# A chosen mean nearest-neighbour distance for Si3Ge3N8 (Pm), reached by varying the biaxial strain in the (100) plane

The question is at what biaxial strain in the (100) plane the mean nearest-neighbour distance of Si3Ge3N8 (Pm) equals 1.7629 Å, give or take 0.0009 Å. Each run is a PBE calculation in VASP. Keep in mind that runs are restricted to -1.5, -0.75, 0, +0.75 and +1.5 %.

The search begins at 0 %, with a result of 1.7714 Å. The value so far is too high. Since stretching a crystal usually moves its atoms apart, the next setting to try is −1.5 %. It gives 1.7624 Å. Good enough. The search is finished.